The aim was to find the share of Mo replaced by W at which the mean nearest-neighbour distance of MoSe2 (single layer) reached 2.5215 Å, within 0.0009 Å. This was answered with Stillinger-Weber calculations in LAMMPS 22 Jul 2025. Runs were possible only at the following settings: 0, 25, 50, 75 and 100 %.

The first run, at 75 %, gave 2.5144 Å.

The result fell short of the target, but a single run gave no direction. A second run at 50 % gave 2.5168 Å.

A linear estimate from the last two runs put the target at about 1 %. The run was made at 0 %, the nearest available, and gave 2.5292 Å.

A straight line through the last two runs reached the target at about 31 %. The nearest setting available, 25 %, gave 2.5218 Å.

The value lay within the tolerance, which ended the search.